Among 12 crystals of space group Cm, one with a band gap of 0.52 eV is sought. The tolerance is 0.10 eV. Candidates are calculated one after another with PBEsol in GPAW 26.7.0. A prior relaxation with PBE provided the structures for these calculations.

Each candidate appears below with its known mean atomic mass.

```
candidate    mean atomic mass (u)
Zn3Te2S                     80.57
GeSnSb2Te5                 119.21
YAlInN3                     45.45
LuAl3O6                     35.19
Si3Sn2C5                    38.17
Ga2In4As3N3                 72.13
Hf2TiPb3O9                  78.03
ZrHfTi2Si8                  49.18
YGaN2                       46.66
CdHg3Te2SeS                135.05
CsRbNa2H4O4                 27.70
Si10GeSn                    39.35
```

For crystals of space group Cm, earlier results link mean atomic mass and band gap. A higher value of one mostly comes with a lower value of the other. The choice of candidates follows this. The first run is for CsRbNa2H4O4. It gives 2.37 eV. The result is too high. So the search turns to a higher mean atomic mass. The choice is Hf2TiPb3O9, at 78.03 u. Its result is 2.69 eV. Contrary to the rule of thumb, Hf2TiPb3O9 moved the result away from the target. Other factors besides the mean atomic mass play a part. The search goes on from here. With the result too high, CdHg3Te2SeS is taken next, as its mean atomic mass of 135.05 u is higher. It gives 0.00 eV. A straight line through the last two results puts the target at a mean atomic mass of about 124.03 u. Among the remaining candidates, GeSnSb2Te5 comes nearest, at 119.21 u. It gives 0.00 eV. The target is higher than this. A lower mean atomic mass is needed. Zn3Te2S, with 80.57 u, yields 0.51 eV. The tolerance is met. The search ends after five runs.